**Strain along [0001] under uniaxial stress as a means of setting the maximum zone-centre phonon frequency without LO shift of B5As2P3 (R3m)**

This page records a search for the strain along [0001] under uniaxial stress that brings the maximum zone-centre phonon frequency without LO shift of B5As2P3 (R3m) to 754 cm⁻¹ (tolerance 4 cm⁻¹), using PBEsol as implemented in VASP. Runs can be carried out at -3, -1.5, 0, +1.5 and +3 % and at no other settings.

The search begins at 0 %, where the result is 793 cm⁻¹.

As the value exceeds the target and the direction is not yet known, the next run is placed at -1.5 %. It gives 814 cm⁻¹.

Fitting a straight line to the two most recent points suggests about +2.8 %. The closest setting that can be used is +3 %, where the result is 755 cm⁻¹.

The tolerance is satisfied with this run, which concludes the search after three runs.